**Determination of the biaxial strain in the (11-20) plane at which W3Mo (R-3m) attains a target volume per atom**

The biaxial strain in the (11-20) plane at which the volume per atom of W3Mo (R-3m) reaches 16.11 Å³, within 0.03 Å³, was sought by calculations at the EAM level with LAMMPS 22 Jul 2025. Only the settings 0, +1.2, +2.4 and +3.6 % can be used for the runs.

At 0 %, a value of 15.87 Å³ was obtained in the first run. So far the result is too low. It is known that stretching a crystal usually gives it more volume. Accordingly, +2.4 % is chosen as the next setting, and 16.32 Å³ is obtained.

The last two results, joined by a straight line, place the target at about +1.3 %. At +1.2 %, the nearest setting available, 16.10 Å³ was obtained. This lies within the tolerance, and the search is ended.